This search looks for a Grüneisen parameter of 0.416, within 0.010, among 10 crystals of space group P3m1 that contain selenium. Each candidate is calculated in turn, using PET-OMAD-S in UPET.

The table lists the shear modulus of each candidate from earlier calculations.

```
candidate   shear modulus (GPa)
MgBeSe2                   26.41
MgZnSe2                   17.71
MgZn2Se3                  21.68
MgCd2Se3                  13.48
Zn2SeS                    31.36
MgZn2TeSe2                19.02
Zn2CdTeSe2                20.51
MgZnSeS                   21.27
MgCdSeS                   14.23
MgCd2Te2Se                13.13
```

In earlier results for crystals of space group P3m1 that contain selenium, the shear modulus and the Grüneisen parameter mostly rise together. A higher shear modulus points to a larger Grüneisen parameter. This guides the search.

1. Candidate 1 is MgZnSe2, with a result of 0.534.
2. Too high. We pick a candidate with a lower shear modulus, MgCd2Te2Se (13.13 GPa). The result is 0.388.
3. The last two results give a linear estimate: a shear modulus of about 14.01 GPa. Of the candidates left, MgCdSeS is closest, at 14.23 GPa. It gives 0.410.

This is the crystal the search looked for.